How to tune the ionisation energy of TiF3 (single layer) through the biaxial strain in its plane

For TiF3 (single layer), we want to find the biaxial strain in its plane at which the ionisation energy comes to 5.286 eV, within 0.005 eV. We answer this with calculations using r2SCAN in VASP. To answer this, we work with a short list of settings: -2, -1, 0, +1 and +2 %. No other settings can be used for the runs.

Our first calculation is at -2 %, and the result is 5.221 eV. With -1 %, the next run gives 5.232 eV. We chose this setting because the first run, made at one end of the range, gave a value that was too low, which leaves only the settings on one side. The value moved toward the target without reaching it. The next run goes further, to 0 %, and gives 5.254 eV. A straight line through the last two runs reaches the target at about +1.5 %. The nearest setting available is +1 %, and it gives 5.285 eV. This is close enough to the target of 5.286 eV, so the search ends after four runs.

It helps to see all the runs side by side, so they are summarized below in the order in which they were done.

| strain (%) | ionisation energy (eV) |
|---|---|
| -2 | 5.221 |
| -1 | 5.232 |
| 0 | 5.254 |
| 1 | 5.285 |